Among 13 crystals of space group P3m1, one with a Young's modulus of 208.88 GPa within 10.00 GPa is sought. Candidates are calculated one after another using PET-OMAD-S in UPET 0.3.1.

Earlier calculations give the volume per atom of each candidate, as listed in the following table.

\begin{tabular}{lr}
\hline
candidate & volume per atom (Å³) \\
\hline
Zn3HgTe2S2 & 24.8 \\
In3SbPN & 24.4 \\
HfTaNb2C2 & 14.3 \\
Cd6Te3Se2S & 30.5 \\
Al2Ga4PN5 & 12.2 \\
CdSnPbSe3 & 25.6 \\
In3As2P & 27.3 \\
Zr3Hf3Al6C10 & 11.9 \\
Mg3ZnSe4 & 25.2 \\
Zn2CdTeS2 & 23.9 \\
Al2Ga3InP6 & 21.1 \\
Cd2TeSe & 31.1 \\
ZrTi2W3N6 & 10.1 \\
\hline
\end{tabular}

Earlier results for crystals of space group P3m1 show that those with a larger volume per atom mostly have a lower Young's modulus. This trend guides the choice of candidates. Calculated first, HfTaNb2C2 has a Young's modulus of 190.38 GPa. The value lies below the target. The search therefore moves to Al2Ga4PN5, with a smaller volume per atom of 12.2 Å³, and obtains 206.60 GPa. This crystal thus meets the target of 208.88 GPa within the tolerance and ends the search after two runs.